Selecting from crystals of two elements by minimum direct gap

The target is a minimum direct gap of 4.692 eV, with a tolerance of 0.200 eV, among 13 crystals of two elements. Each candidate is calculated in turn with WC in FLEUR. These calculations start from structures that had already been relaxed with PBEsol.

Below, each candidate is shown with its mean atomic mass, which is available in advance.

<table>
<tr><th>candidate</th><th>structure</th><th>mean atomic mass (u)</th></tr>
<tr><td>Al2O3</td><td>R3m</td><td>20.39</td></tr>
<tr><td>BeS</td><td>zinc blende</td><td>20.54</td></tr>
<tr><td>NaF</td><td>P6_3/mmc</td><td>20.99</td></tr>
<tr><td>SnO2</td><td>Pbcn</td><td>50.24</td></tr>
<tr><td>CuH</td><td>wurtzite</td><td>32.28</td></tr>
<tr><td>RbH</td><td>rock salt</td><td>43.24</td></tr>
<tr><td>PtO2</td><td>Pnnm</td><td>75.69</td></tr>
<tr><td>MgO</td><td>rock salt</td><td>20.15</td></tr>
<tr><td>Al2O3</td><td>Pbcn</td><td>20.39</td></tr>
<tr><td>HgTe</td><td>P3_221</td><td>164.09</td></tr>
<tr><td>Li3Sb</td><td>P6_3/mmc</td><td>35.65</td></tr>
<tr><td>OsP2</td><td>Pnnm</td><td>84.06</td></tr>
<tr><td>CaS</td><td>rock salt</td><td>36.07</td></tr>
</table>

Guided by earlier results for crystals of two elements, the search assumes that a higher mean atomic mass mostly means a smaller minimum direct gap.

1. For PtO2, the first candidate, the result is 0.906 eV.
2. With the result too low, MgO follows, having a lower mean atomic mass of 20.15 u. It gives 4.629 eV.

That is within the tolerance: the crystal sought is MgO, with 4.629 eV, found after two runs.